Biaxial strain in the (110) plane and the bulk modulus of HfPtGe (half-Heusler)

This search determines the biaxial strain in the (110) plane that brings the bulk modulus of HfPtGe (half-Heusler) to 172.6 GPa (tolerance 1.0 GPa). Each run is a PBEsol calculation in Quantum ESPRESSO. Runs are available only at -1, 0, +1 and +2 %.

At 0 %, the starting point, the result is 164.3 GPa. Below target. A second point at +2 % is needed to see the direction and gives 148.0 GPa. A linear estimate from the last two runs puts the target near -1.0 %. The closest setting available is -1 %, and it yields 173.0 GPa. The value falls inside the tolerance, and the search ends here.